Finding the biaxial strain in the (100) plane that gives In6As5P (Cm) a wanted density

For In6As5P (Cm), we search for the biaxial strain in the (100) plane that yields a density of 5.25 g/cm³, allowing a deviation of 0.01 g/cm³. Each trial is a calculation with MACE-MPA-0 in MACE. The calculations, however, can only be carried out at -4.5, -3, -1.5 and 0 %, and at no other settings.

At 0 %, the initial run gives a value of 5.20 g/cm³.

The result up to this point is too low. It is known that stretching a crystal usually lowers its density, so the setting has to be shifted accordingly, and with -1.5 % the calculation gives 5.25 g/cm³. The result is close enough to the target value of 5.25 g/cm³ to fall within the tolerance, and the search is complete after two runs.